Progress on adjusting strain along [0001] under uniaxial stress to bring the mean nearest-neighbour distance of GaIn3As4 (R3m) to a target value

Using PET-OMAD-S in UPET 0.3.1, we search for the strain along [0001] under uniaxial stress that brings the mean nearest-neighbour distance of GaIn3As4 (R3m) to 2.5728 Å, accepting any result within 0.0009 Å. We can run the calculation at 0, +1.2, +2.4 and +3.6 %, but not at settings between these values.

At 0 %, the starting point, the result is 2.5672 Å.

Our current value was too low. Physics helps here: stretching a crystal usually moves its atoms apart. That fixes the side of the next setting, +2.4 %, and the run there gave 2.5791 Å.

A straight line through the last two runs reaches the target at about +1.1 %. The nearest setting available is +1.2 %, and it gives 2.5730 Å.

This result is inside the tolerance, so the search is complete.